### Strain along [0001] under uniaxial stress and the band gap of ZnSiN2 (P3m1)

The runs below seek the strain along [0001] under uniaxial stress at which ZnSiN2 (P3m1) has a band gap of 0.588 eV, within 0.004 eV. All of them were carried out with PBE in GPAW 26.7.0. Runs can be carried out at -1, 0, +1 and +2 % and at no other settings.

The initial run is made at 0 % and gives 0.615 eV. This is too high, and a single run does not show which way to move, so a second run is made at +2 %, which gives 0.549 eV. A linear estimate from the last two runs places the target near +0.8 %, so the next run is made at the nearest available setting, +1 %. It yields 0.587 eV. This meets the target of 0.588 eV within the tolerance, and the search stopped after three runs in total.

The runs described above are summarised in the table that follows, listed in the order in which they were run.

```
strain (%),band gap (eV)
0,0.615
2,0.549
1,0.587
```